Which of 12 crystals that contain sodium reaches a bulk modulus of 71.4 GPa, within 6.0 GPa? We answer this with MACE-MPA-0 in MACE, calculating one candidate at a time. From earlier calculations, the formation energy of every candidate is known:

| candidate | structure | formation energy (eV/atom) |
|---|---|---|
| Na6GeSe | P-6m2 | −0.3748 |
| Na2TaBiO6 | P4/mmm | −1.9572 |
| NaLaSn2O6 | Pmm2 | −2.2359 |
| Na4Ta2NbBiO12 | I4/mmm | −2.3210 |
| NaHf2BiO6 | R3 | −2.8493 |
| NaLi3Cu4O4 | Imm2 | −1.1982 |
| NaLiTi4O8 | F-43m | −2.9384 |
| Na2Mg2SbP | Cm | −0.3888 |
| Na5InGe2 | P2_1/m | −0.0884 |
| NaSbO3 | P4/mbm | −1.6933 |
| Na2TeO | P31m | −1.0463 |
| Na2TaNbO6 | Fm-3m | −2.6786 |

This trend holds for crystals that contain sodium in earlier results: as the formation energy gets higher, the bulk modulus mostly gets lower. It guides which candidate comes next.

First, we calculate Na4Ta2NbBiO12 and obtain 157.8 GPa. Since the value is too high, we move to a higher formation energy and calculate Na2TeO (−1.0463 eV/atom), which yields 23.2 GPa. The last two results, joined by a straight line, point to a formation energy of about −1.5028 eV/atom. Of the candidates left, NaSbO3 lies closest with −1.6933 eV/atom. It gives 137.1 GPa. From a straight line through the last two points, the target lies at a formation energy near −1.3201 eV/atom. The nearest remaining crystal, NaLi3Cu4O4 at −1.1982 eV/atom, returns 57.3 GPa. The search ends without a match. The results so far and the rule that guides the search indicate that the wanted crystal should have a formation energy between −1.6933 eV/atom and −1.1982 eV/atom, but no untried candidate falls in that range. The closest result is that of NaLi3Cu4O4, at 57.3 GPa.